We have 15 crystals of two elements and want one whose maximum zone-centre phonon frequency without LO shift is 560.00 cm⁻¹, give or take 20.00 cm⁻¹. The maximum zone-centre phonon frequency without LO shift is calculated with VASP 6.6.1 at the SOGGA level, one crystal at a time.

Here is the mean nearest-neighbour distance of each candidate, as found in earlier calculations.

| candidate | structure | mean nearest-neighbour distance (Å) |
|---|---|---|
| TaNb3 | Fm-3m | 2.83 |
| CoNi3 | Cu3Au type | 2.44 |
| Nb3W | Fm-3m | 2.79 |
| In2Pt | antifluorite | 2.75 |
| Ta3W | Fm-3m | 2.81 |
| InAs | zinc blende | 2.63 |
| WMo3 | Fm-3m | 2.71 |
| Cd2Pt | antifluorite | 2.73 |
| V3W | Fm-3m | 2.60 |
| Cu2O | Pn-3m | 1.83 |
| YN | rock salt | 2.42 |
| PtPb2 | fluorite | 2.89 |
| NbN | WC type | 2.21 |
| PtSn | NiAs type | 2.72 |
| ZnSe | zinc blende | 2.43 |

A helpful pattern from earlier results on crystals of two elements is that a larger mean nearest-neighbour distance usually comes with a lower maximum zone-centre phonon frequency without LO shift. We follow it when choosing.

Our first calculation is for CoNi3, and it gives 296.97 cm⁻¹. That is too low, so we pick a crystal with a smaller mean nearest-neighbour distance: Cu2O, whose mean nearest-neighbour distance is 1.83 Å. It gives 660.42 cm⁻¹. The result is above the target, so the next candidate should have a larger mean nearest-neighbour distance. We choose NbN, with 2.21 Å, and get 557.29 cm⁻¹. The result is near enough to 560.00 cm⁻¹, and this crystal is the one we wanted.